Among 11 crystals that contain nickel, we looked for one with a density of 8.784 g/cm³, within 0.200 g/cm³. The density was calculated with PBEsol in VASP, candidate by candidate. The table below lists the known mean atomic mass of each candidate.

\begin{tabular}{lrr}
\hline
candidate & structure & mean atomic mass (u) \\
\hline
La3Ni2B2N3 & I4/mmm & 59.8 \\
Ni3Si2Ge & Pmm2 & 50.8 \\
NiMo6Te8 & R-3 & 110.3 \\
NiPd2IrGe4 & Pm & 94.3 \\
Co4Ni5Mo3 & P4/mmm & 68.1 \\
NiPt3Si4 & Cm & 94.5 \\
Ni6Pd2Si7Ge & Pm & 52.1 \\
Fe3Co2Ni7 & P-4m2 & 58.0 \\
CoNiRuSi6 & P3m1 & 43.0 \\
Al2Ni2CuAg5 & Pm & 77.4 \\
NbV2NiSi4 & Pmm2 & 45.7 \\
\hline
\end{tabular}

The choice followed earlier results for crystals that contain nickel. In these, the density was mostly higher where the mean atomic mass was higher. We started with Ni6Pd2Si7Ge. It gave 6.819 g/cm³. That was too low. So a crystal with a higher mean atomic mass came next: Al2Ni2CuAg5, with 77.4 u. It gave 8.736 g/cm³. This was the one. It met the target of 8.784 g/cm³, and the search ended after two runs.